## Matching a target longitudinal speed of sound within a set of crystals with the rutile structure

Which of 8 crystals with the rutile structure has a longitudinal speed of sound of 5.72 km/s, within 0.10 km/s? The longitudinal speed of sound is calculated with PET-OMat-S in UPET 0.3.1 for one candidate at a time.

The mean atomic mass of each candidate is already known:

```json
[
  {"candidate": "NiF2", "mean atomic mass (u)": 32.23},
  {"candidate": "MgH2", "mean atomic mass (u)": 8.77},
  {"candidate": "SiO2", "mean atomic mass (u)": 20.03},
  {"candidate": "MnF2", "mean atomic mass (u)": 30.98},
  {"candidate": "FePb2", "mean atomic mass (u)": 156.75},
  {"candidate": "NbO2", "mean atomic mass (u)": 41.63},
  {"candidate": "CoF2", "mean atomic mass (u)": 32.31},
  {"candidate": "TiO2", "mean atomic mass (u)": 26.62}
]
```

For crystals with the rutile structure, earlier results indicate that longitudinal speeds of sound mostly fall as mean atomic masses rise. Candidates are chosen accordingly.

First candidate: TiO2. Its longitudinal speed of sound is 9.30 km/s. A candidate with a higher mean atomic mass should bring the value down. The next one is CoF2, whose mean atomic mass is 32.31 u, and it gives 5.72 km/s. This crystal is the one sought. Search complete.